Finding the pressure at which Bi2Sb2Te3Se3 (Cm) reaches the wanted lattice parameter c

The task was to find, by calculation with PET-MAD-S 1.6+D3(BJ) in UPET 0.3.1, the pressure at which Bi2Sb2Te3Se3 (Cm) has a lattice parameter c of 7.1332 Å within 0.0100 Å. I should say that runs are possible at 0, 1.5, 3 and 4.5 GPa and at nothing in between.

I started at 0 GPa, which gave 7.2930 Å.

Up to now the value is too high. It is known that pressure usually shortens the lattice parameters. Following that, the search moves on to 1.5 GPa, where the result is 7.2228 Å.

Going by a straight line through the last two points, the target should be reached near 3.4 GPa. The nearest available setting, 3 GPa, gave 7.1592 Å.

Since the last step helped but didn't go far enough, I continued to 4.5 GPa. The result was 7.1030 Å.

The two neighbouring settings 3 GPa and 4.5 GPa give results on either side of 7.1332 Å, and neither is within the tolerance. The better of them is 3 GPa, with 7.1592 Å. A straight line between the two results meets the target at about 3.7 GPa, which falls between the available settings.